Question for this entry: at which strain along [001] under uniaxial stress does the maximum zone-centre phonon frequency without LO shift of TiSi (Cmmm) come to 342.98 cm⁻¹ (within 0.50 cm⁻¹)? I answer it with PBE runs in VASP. My runs have to be done at one of 0, +0.5, +1 and +1.5 %.

First setting tried: +0.5 %. Result: 349.73 cm⁻¹.
Above target. One run is not enough to choose a direction, so next is 0 %, giving 352.68 cm⁻¹.
By a straight line through the last two results, the target lies at about +1.64 %. I ran the nearest setting, +1.5 %, and got 343.23 cm⁻¹.
That matches 342.98 cm⁻¹ within tolerance. Done.

All runs from this entry, in the order I carried them out, are in the table below.

```
strain (%)  max. phonon at Γ, no LO shift (cm⁻¹)
0.5                                       349.73
0                                         352.68
1.5                                       343.23
```